The question was which biaxial strain in the (100) plane brings the density of Co3Cu2 (C2/m) to 9.380 g/cm³, give or take 0.010 g/cm³. I answered it with AM05 runs in SIESTA. Keep in mind that the settings are limited to -0.8, 0, +0.8 and +1.6 %.

The starting point was 0 %, which gave 9.464 g/cm³.

The value so far is too high. We know that stretching a crystal usually lowers its density. So I tried +1.6 % next. It gives 9.355 g/cm³.

The target lies between the results at 0 % and +1.6 %. So I tried +0.8 %, which lies between them. It gave 9.412 g/cm³.

Neither +0.8 % nor +1.6 % is within the tolerance, though 9.380 g/cm³ lies between their results. They are neighbours, so nothing is left to try. The nearer one is +1.6 %, at 9.355 g/cm³. A linear estimate gives about +1.25 %.